**Searching crystals with the cubic perovskite structure that contain oxygen for a wanted density of states near the Fermi level**

Our aim was to find a candidate among 12 crystals with the cubic perovskite structure that contain oxygen with a density of states near the Fermi level within 0.020 states/eV per atom of 0.152 states/eV per atom. The calculations were done one crystal at a time in FLEUR with WC. The structures we used were relaxed beforehand with a different method, r2SCAN.

For every candidate the mean atomic mass is already known, and we list it here.

| candidate | mean atomic mass (u) |
|---|---|
| LaAgO3 | 59 |
| BaBiO3 | 79 |
| LaAuO3 | 77 |
| LaCuO3 | 50 |
| SrRuO3 | 47 |
| LaCoO3 | 49 |
| SrVO3 | 37 |
| LaNiO3 | 49 |
| SrPbO3 | 69 |
| SrTaO3 | 63 |
| NiBiO3 | 63 |
| LaFeO3 | 49 |

Previous results for crystals with the cubic perovskite structure that contain oxygen suggest that the mean atomic mass and the density of states near the Fermi level tend to move in opposite directions: a higher mean atomic mass mostly means a lower density of states near the Fermi level. We let this guide our choice. The first candidate is SrPbO3, and its density of states near the Fermi level comes out as 0.227 states/eV per atom. This is higher than we want, so we went to LaAuO3, whose mean atomic mass of 77 u is higher. We get 0.158 states/eV per atom. That is close enough, so this is the one.